We look for the biaxial strain in the (100) plane at which the density of In8TeSe6S (Cm) reaches 5.420 g/cm³ within 0.010 g/cm³, and answer this with r2SCAN+D3(BJ) calculations in the unnamed code. Calculations are possible at -1.6, -0.8, 0, +0.8 and +1.6 % and at no intermediate or further settings.

Our first run uses +1.6 % and returns 5.267 g/cm³. So far the result is too low, and stretching a crystal usually lowers its density. The search therefore continues with +0.8 % and obtains 5.317 g/cm³. Drawing a straight line through the last two results, we expect the target at about -0.85 %. The nearest setting, -0.8 %, yields 5.423 g/cm³. This is close enough to the target of 5.420 g/cm³, which ends the search after three runs.